Among 13 crystals of space group R32, we seek one with a band gap of 3.20 eV within 0.20 eV. The calculations use LDA as implemented in FLEUR, one candidate at a time. The crystal structures were relaxed beforehand with PBEsol. Each candidate is listed with its known mean atomic mass.

\begin{tabular}{lr}
\hline
candidate & mean atomic mass (u) \\
\hline
BaAl2SnO6 & 40.6 \\
Y2SnPbO6 & 60.0 \\
PtRh5B6 & 64.5 \\
BaHfAl2O6 & 46.6 \\
LaAl2BiO6 & 49.8 \\
Ni3S2 & 48.0 \\
LaLuAl2O6 & 46.4 \\
ScInO3 & 41.6 \\
LaYAl2O6 & 37.8 \\
ScAlO3 & 24.0 \\
BaZr3O6 & 50.7 \\
Co5Pd & 66.8 \\
AlGaO3 & 28.9 \\
\hline
\end{tabular}

Among crystals of space group R32, those with a higher mean atomic mass mostly have a smaller band gap, according to earlier results. The search uses this trend. The search begins with LaAl2BiO6. Its band gap is 2.69 eV. The result is too low. We therefore pick a crystal with a lower mean atomic mass: BaHfAl2O6, at 46.6 u. It gives 3.14 eV. The search is complete after two runs, as this crystal meets the target within the tolerance.